Which biaxial strain in the (001) plane puts the minimum direct gap of Mg2AlAgSe4 (I-42m) at 1.641 eV, allowing 0.005 eV either way? Runs with PBEsol in the unnamed code provide the answer. The calculations could be run only at 0, +0.8, +1.6 and +2.4 %.

A first run at +1.6 % returns 1.669 eV. The result lies above the target. A second run, at 0 %, is needed to find the direction. It yields 1.732 eV. The last two runs define a straight line. It hits the target at roughly +2.31 %. At +2.4 %, the nearest setting, the value is 1.640 eV. This meets the target closely enough, and the search ends.